**Setting the lattice parameter c of TaNb4N5 (R-3m) through the choice of pressure**

Task: find the pressure at which TaNb4N5 (R-3m) has a lattice parameter c of 37.894 Å ± 0.020 Å, using PBE in VASP 6.6.1. The available settings are 0, 3, 6 and 12 GPa, and no others.

We start at 3 GPa and obtain 38.007 Å.

The current result is too high. Because pressure usually shortens the lattice parameters, the step goes to 6 GPa. It gives 37.906 Å.

The result is close enough to 37.894 Å, and the search ends here.